Target: a transverse strain of 0.311 % for Ta2Nb4CN2 (C2), tolerance 0.030 %. Variable: strain along [001] under uniaxial stress. Calculations: PBEsol in CP2K. Calculations can be carried out for -1, -0.5, +0.5 and +1 % only, and at no other setting.

Run 1 at +0.5 %: −0.143 %. Status: too low. Because a crystal that is stretched in one direction usually shrinks across it, the search moves to −1 %, which yields 0.292 %. This meets the target. Final setting: −1 %. Final value: 0.292 %. Runs used: two runs.